**Finding a target bulk modulus among crystals with the antifluorite structure**

Among 11 crystals with the antifluorite structure, we look for one whose bulk modulus equals 107.70 GPa within 3.00 GPa. UPET 0.3.1 calculates the bulk modulus at the PET-MAD-S 1.6 level for one candidate at a time.

The following table gives the formation energy of the candidates, taken from earlier calculations.

| candidate | formation energy (eV/atom) |
|---|---|
| Zn2Ge | 0.0624 |
| Al2Cu | -0.2019 |
| In2Pt | -0.6077 |
| Zn2Pt | -0.4219 |
| Mg2Ge | -0.3567 |
| Al2Pt | -0.9636 |
| Mg2Si | -0.2075 |
| Ga2Pt | -0.6275 |
| Be2C | -0.3179 |
| Ga2Au | -0.2404 |
| Zn2Si | 0.1436 |

Among crystals with the antifluorite structure, those with a higher formation energy mostly have a lower bulk modulus, according to earlier results. We use this to choose the next candidate. First, Al2Pt yields 126.37 GPa. Too high. The next choice is Ga2Pt, with a higher formation energy of -0.6275 eV/atom, and it returns 109.00 GPa. The result lies within the tolerance, so this is the crystal we look for, found after two runs.